The mean nearest-neighbour distance of Li2O (antifluorite) should come to 2.0466 Å, within 0.0020 Å. The biaxial strain in the (001) plane that achieves this is sought with PBE in VASP. The available settings are 0, +1.2, +2.4 and +3.6 %, and nothing in between can be run.

Starting at 0 % yields 2.0034 Å. Because stretching a crystal usually moves its atoms apart, a value that is too low calls for a move toward +2.4 %. There the result is 2.0328 Å. Drawing a straight line through the last two results puts the target at about +3.5 %. The run at +3.6 %, the nearest setting, gives 2.0479 Å. That is within the tolerance of the target, so the search ends.

Listed here in chronological order are all the runs just described.

```
strain (%),mean nearest-neighbour distance (Å)
0,2.0034
2.4,2.0328
3.6,2.0479
```